## Search over biaxial strain in the (0001) plane for a wanted mean nearest-neighbour distance of AlGa2InSe4 (P3m1)

What biaxial strain in the (0001) plane brings the mean nearest-neighbour distance of AlGa2InSe4 (P3m1) to 2.5155 Å, within 0.0020 Å? This was settled by calculations with PET-MAD-S 1.6+D3(BJ), using UPET. No runs can be made at settings other than -2, -1, 0, +1 and +2 %.

The first run, at 0 %, gave 2.4982 Å. It is known that stretching a crystal usually moves its atoms apart. With the current value too low, the search was therefore moved to +1 %, where 2.5072 Å was found.

A straight line through the last two runs reaches the target at about +1.9 %. The nearest available setting, +2 %, was run next and gave 2.5162 Å. The tolerance is met by this value, so the search was concluded.